The density of states near the Fermi level of crystals of space group R-3c and the search for a target value

Search over 8 crystals of space group R-3c for a density of states near the Fermi level of 0.45 states/eV per atom within 0.03 states/eV per atom. Method: r2SCAN in VASP 6.6.1, one candidate per run. All structures had been relaxed with PBE first.

The table gives the known mean atomic mass for every candidate.

| candidate | mean atomic mass (u) |
|---|---|
| FeCO3 | 23.17 |
| Mn2O3 | 31.57 |
| MnBO3 | 22.75 |
| Fe2O3 | 31.94 |
| Ag2Br3 | 91.09 |
| ZnWO3 | 59.44 |
| Ag2I3 | 119.29 |
| ScTiO3 | 28.16 |

Guide: for crystals of space group R-3c, earlier results show a higher density of states near the Fermi level mostly where the mean atomic mass is higher.

First: Ag2I3, giving 1.13 states/eV per atom.

To come down, the search turns to a lower mean atomic mass: ZnWO3 (mean atomic mass 59.44 u) yields 0.45 states/eV per atom.

This is the crystal sought. The search took two runs.